# YRu3Si2 (P6/mmm): in-plane stress against biaxial strain in the (10-10) plane

At which biaxial strain in the (10-10) plane does YRu3Si2 (P6/mmm) have an in-plane stress of -3.43 GPa, within 0.70 GPa? To be answered by PET-MAD-S 1.6 calculations in UPET 0.3.1. Runs are available only at -2, -1, +1 and +2 %.

At +1 %: 3.23 GPa. The result is too high, and more stretching needs more tensile stress. That points to -2 %, which was run next and gives -6.90 GPa. A line through the last two results gives about -1.0 %. Nearest setting is -1 %, result -3.44 GPa. The result is close enough to -3.43 GPa. Search ends.